Tuning the volume per atom of Te (P3_221) by biaxial strain in the (10-10) plane

Calculations with PBE+D3(BJ) in GPAW are used to determine the biaxial strain in the (10-10) plane at which Te (P3_221) has a volume per atom of 31.59 Å³, within 0.03 Å³. Runs can be carried out at -1, -0.5, 0, +0.5 and +1 %, and at no other settings.

The first run, at 0 %, gives 31.73 Å³.

Given that stretching a crystal usually gives it more volume, and that the present value is too high, the setting −0.5 % follows. Its result is 31.59 Å³. This meets the target: at −0.5 % the value is 31.59 Å³, close enough to 31.59 Å³, after two runs in total.